### Which biaxial strain in its plane gives HfSeS (single layer) the wanted mean nearest-neighbour distance

At which biaxial strain in its plane does the mean nearest-neighbour distance of HfSeS (single layer) reach 2.593 Å, within 0.001 Å? We answer this with PET-MAD-S 1.6 calculations in UPET 0.3.1. Only the settings -1, 0, +1 and +2 % are available for runs.

The search begins at -1 %, with a result of 2.577 Å.

Because stretching a crystal usually moves its atoms apart, a result that is too low points to +1 % as the next setting. That run gives 2.592 Å. That is within the tolerance, which ends the search after two runs.